### Biaxial strain in its plane needed to reach a target electron affinity for GeSnSe2 (single layer)

Using VASP with r2SCAN+rVV10, we look for the biaxial strain in its plane at which the electron affinity of GeSnSe2 (single layer) comes to 3.84 eV, to within 0.01 eV. At settings other than 0, +1.5, +3 and +4.5 %, no runs can be done.

A first calculation at 0 % returns 3.93 eV. With the first run at a limit of the range and its value too high, the remaining choices all lie on one side. The run at +3 % yields 3.86 eV. Drawing a straight line through the last two points puts the target near +3.9 %, so +4.5 % comes next and gives 3.84 eV. The target of 3.84 eV is met within the tolerance, and the search is complete after three runs.